Among 12 crystals of three elements, we seek one with a volume per atom of 12.6 Å³ (within 0.6 Å³). Candidates are calculated singly, with WC in SIESTA 5.4.2, until one meets this. The table below gives the mean atomic mass of each candidate, which is known in advance.

```
candidate           mean atomic mass (u)
Co4RuSi10 (C2/m)                    41.2
VMoN (Imma)                         53.6
Sr3SnO (Pm-3m)                      79.5
YRu2Si2 (I4/mmm)                    69.4
Ta3VSe10 (Amm2)                     98.8
Ti3AlC2 (P6_3/mmc)                  32.4
SrSnO3 (Imma)                       50.9
PdPb3O4 (I4/mmm)                    99.0
MgSiO3 (R32)                        20.1
Al2AsP (R3m)                        40.0
NbSeO (Cmmm)                        62.6
SrCaF4 (P4/mmm)                     33.9
```

Earlier results for crystals of three elements show that those with a higher mean atomic mass mostly have a larger volume per atom. This guides the choice of the next candidate. For the first candidate, Sr3SnO, the volume per atom comes out at 26.4 Å³. That is too high, so the next candidate is a crystal with a lower mean atomic mass: MgSiO3, whose mean atomic mass is 20.1 u. It gives 8.8 Å³. From the last two results, a straight line suggests a mean atomic mass of about 32.9 u. The remaining candidate closest to this is Ti3AlC2 (32.4 u), giving 12.6 Å³. The result fits the target, so this is the crystal in question. In all, three runs were made.